Question: at which pressure does the mean nearest-neighbour distance of Pb4SeS3 (R-3m) reach 2.992 Å, within 0.005 Å? I answer it with PBE calculations in VASP 6.6.1. Runs are possible at 0, 1.5, 3 and 6 GPa only, so I have to work with those points.

Run 1, at 0 GPa, gives 3.020 Å.

The value so far is too high. Since pressure usually brings the atoms closer together, I moved to 1.5 GPa, which gives 2.992 Å.

That is within the tolerance, so I stop here after two runs.